At which strain along [001] under uniaxial stress does the minimum direct gap of VCoSi (half-Heusler) come to 0.850 eV, within 0.009 eV? I tried to answer this with PBE calculations in VASP. Only the following settings could be computed: 0, +1, +2 and +3 %.

My first run, at +2 %, gives 0.911 eV. That is too high, and one run does not tell me which way to go, so I tried 0 % next. It gives 1.034 eV. A straight line through the last two runs reaches the target at about +3.0 %. The nearest setting available is +3 %, and it gives 0.850 eV. That result lies within the tolerance, so three runs were all it took.